**Finding the share of Ge replaced by Si that gives GeS2 (P4_2/nmc) a chosen lattice parameter c**

For GeS2 (P4_2/nmc), the lattice parameter c is to be brought to 10.922 Å within 0.005 Å by choosing the share of Ge replaced by Si. Runs use rev-vdW-DF2 in VASP. Calculations are limited to 0, 25, 50, 75 and 100 %.

First run at 75 %: the result is 10.971 Å.
Too high. The direction is not yet known, so a second run is made at 50 %. It gives 10.953 Å.
Drawing a straight line through the last two results puts the target near 7 %. At 0 %, the nearest available, the value is 10.877 Å.
On a linear estimate the target lies at about 30 %. The nearest setting that can be used is 25 %. It gives 10.923 Å.
This lies close enough to the target of 10.922 Å, and the search stops after four runs.

Each run is listed below in the order it was done.

```
share replaced (%)   c (Å)
75                  10.971
50                  10.953
0                   10.877
25                  10.923
```